Finding the biaxial strain in the (001) plane that gives Mg5ZnO6 (Cmmm) a chosen in-plane stress

At which biaxial strain in the (001) plane does the in-plane stress of Mg5ZnO6 (Cmmm) reach 3.22 GPa, within 0.30 GPa? Calculations with rigid-ion Morse in LAMMPS answer this. Calculations are available only at the following settings: -1, -0.5, +0.5 and +1 %.

Our starting point is -1 %, which gives -3.53 GPa. The value so far is too low. Since more stretching needs more tensile stress, the next setting should lie on the side this indicates, so we try -0.5 %. It gives -1.70 GPa. A linear estimate from the last two runs puts the target at about +0.84 %. The nearest setting we can use is +1 %, and it gives 3.05 GPa. This is within the tolerance of the target, so the search ends here.